The task is to find, among 10 crystals of four elements, a crystal whose maximum zone-centre phonon frequency without LO shift is 684 cm⁻¹, allowing a deviation of 20 cm⁻¹. We calculate the candidates one after another with SevenNet-l3i5 in SevenNet.

The following table lists the known mean atomic mass of each crystal.

| candidate | structure | mean atomic mass (u) |
|---|---|---|
| BaTiAl2O6 | I-42m | 33.5 |
| Hf2TiNbO8 | P2/m | 52.1 |
| Y2I2NCl | P-4m2 | 80.2 |
| Mg3Zn2CdO6 | P3m1 | 34.3 |
| Sc2AlGa3N6 | P2/m | 34.2 |
| La2TiGaO6 | R-3 | 49.1 |
| YSc2InN4 | I-4m2 | 43.7 |
| CaCdGeP2 | P6_3mc | 57.4 |
| Al4CoNi2Cu | Pmmm | 43.5 |
| WMoSi2Ge2 | Cm | 80.2 |

Within crystals of four elements, earlier results show that the maximum zone-centre phonon frequency without LO shift is mostly lower when the mean atomic mass is higher. This observation guides the choice that follows.

Our starting candidate is Mg3Zn2CdO6, whose maximum zone-centre phonon frequency without LO shift is found to be 587 cm⁻¹. This is too low, so we next choose a crystal with a lower mean atomic mass: BaTiAl2O6, whose mean atomic mass is 33.5 u. It gives 781 cm⁻¹. The result exceeds the target. Following the rule of thumb, we move to a higher mean atomic mass and calculate Sc2AlGa3N6, whose mean atomic mass is 34.2 u. The result is 695 cm⁻¹. With this result we have found the crystal we were looking for, and no further candidates need to be examined.